Identification of a crystal with a given defect formation energy among oxygen vacancies in crystals that contain oxygen

Calculations with PBE in Quantum ESPRESSO 7.5 are made, one candidate after another, to find which of 13 oxygen vacancies in crystals that contain oxygen reaches a defect formation energy of 6.5 eV within 0.1 eV.

Listed below is the maximum shift of a host atom of each candidate, as found in earlier calculations.

| candidate | crystal structure | defect | max. shift of a host atom (Å) |
|---|---|---|---|
| NaAlO2 | R-3m | O vacancy, +1.2% biaxial strain in the (0001) plane, cell of 27 atoms | 0.013 |
| Zr2SiGeO8 | I-4 | O vacancy (next to 1 Ge), cell of 23 atoms | 0.365 |
| BaCaTi2O6 | P4mm | O vacancy (site 3 of 4), cell of 29 atoms | 0.363 |
| SrTiO3 | cubic perovskite | O vacancy, cell of 39 atoms | 0.094 |
| BaSrNb2O6 | P4/mmm | O vacancy (site 2 of 3), cell of 29 atoms | 0.090 |
| K3NaCr2O8 | P-3m1 | O vacancy (site 2 of 2), cell of 27 atoms | 0.132 |
| Ru3PbO8 | Cmmm | O vacancy (next to 1 O, 1 Pb and 2 Ru), cell of 23 atoms | 0.806 |
| ZrHfO4 | Pc | O vacancy (site 1 of 4), cell of 23 atoms | 0.063 |
| ZrHfGe2O8 | I-4 | O vacancy (site 1 of 2), cell of 23 atoms | 0.321 |
| MgZnO2 | R3m | O vacancy (next to 1 Mg and 3 Zn), +3% biaxial strain in the (0001) plane, cell of 27 atoms | 0.122 |
| ScInAu2O4 | P-3m1 | O vacancy (next to 1 Au and 3 Sc), cell of 31 atoms | 0.919 |
| Zn3CdO4 | P3m1 | O vacancy (site 1 of 4), cell of 31 atoms | 0.309 |
| ScNbO4 | Pmc2_1 | O vacancy (site 2 of 4), cell of 23 atoms | 0.147 |

Earlier results for oxygen vacancies in crystals that contain oxygen show that those with a larger maximum shift of a host atom mostly have a lower defect formation energy. This guides the choice of candidates.

1. For the O vacancy in ZrHfO4, the first candidate, the calculation yields 6.1 eV.
2. This is too low, so a crystal with a smaller maximum shift of a host atom is taken next: the O vacancy in NaAlO2, whose maximum shift of a host atom is 0.013 Å. It gives 6.5 eV.

This crystal is the one sought, and the search concludes after two runs.